Among 12 barium-doped crystals, we want one with a change in volume per atom of -0.9 %, give or take 0.1 %. The calculations use PBE in Quantum ESPRESSO and treat one candidate per run. For each candidate, the distance to the site's neighbours is already available from earlier calculations. The values are as follows.

| candidate | crystal structure | defect | mean distance to neighbours (Å) |
|---|---|---|---|
| K2CaC2O6 | R-3m | Ba-doped, cell of 44 atoms | 2.951 |
| Rb | bcc | Ba-doped, cell of 32 atoms | 4.872 |
| SrS | rock salt | Ba-doped, cell of 32 atoms | 3.113 |
| CsCdF3 | cubic perovskite | Ba-doped, cell of 40 atoms | 3.002 |
| KNbSO2 | P4mm | Ba-doped, cell of 30 atoms | 2.946 |
| KAu5 | P6/mmm | Ba-doped, cell of 36 atoms | 3.583 |
| SrCaTi2O6 | I-42m | Ba-doped, cell of 40 atoms | 2.816 |
| SrGe2 | CdI2 type | Ba-doped, cell of 27 atoms | 3.215 |
| LaYAl2O6 | R32 | Ba-doped, cell of 40 atoms | 2.583 |
| KNaTiF6 | F-43m | Ba-doped, cell of 36 atoms | 2.885 |
| La5YO9 | P3m1 | Ba-doped, cell of 45 atoms | 2.582 |
| ScN | rock salt | Ba-doped, cell of 32 atoms | 2.497 |

Earlier results for barium-doped crystals show that those with a larger distance to the site's neighbours mostly have a smaller change in volume per atom. This guides which candidate to try next.

For the first candidate, Ba-doped LaYAl2O6, the calculation gives 1.8 %. The result is above the target. We move to a crystal with a larger distance to the site's neighbours, Ba-doped SrGe2 at 3.215 Å, and obtain 1.3 %. Too high, so we choose a larger distance to the site's neighbours. The next candidate is Ba-doped KAu5 (3.583 Å), which gives 0.5 %. Since the value is too high, we pick Ba-doped Rb, whose distance to the site's neighbours is larger at 4.872 Å. The calculation gives -1.0 %. That settles it after four runs: this crystal is the one we were looking for.